# Search over the biaxial strain in the (10-10) plane for a desired volume per atom of TaW3C2 (P6_3/mmc)

Which biaxial strain in the (10-10) plane gives TaW3C2 (P6_3/mmc) a volume per atom of 12.925 Å³, within 0.010 Å³? To find out, we ran PET-OMat-S calculations in UPET at several settings. The available settings for this search are -2.25, -1.5, -0.75 and 0 %, so the answer has to be taken from these alone.

The first run, at 0 %, gives 13.009 Å³. Because stretching a crystal usually gives it more volume, a result that is too high tells us which side of the range to try next. We therefore choose −1.5 % and obtain 12.828 Å³. A straight line through the last two runs reaches the target at about −0.70 %. The nearest available setting is −0.75 %, which gives 12.923 Å³. The search ends here, since 12.923 Å³ at −0.75 % lies within the tolerance.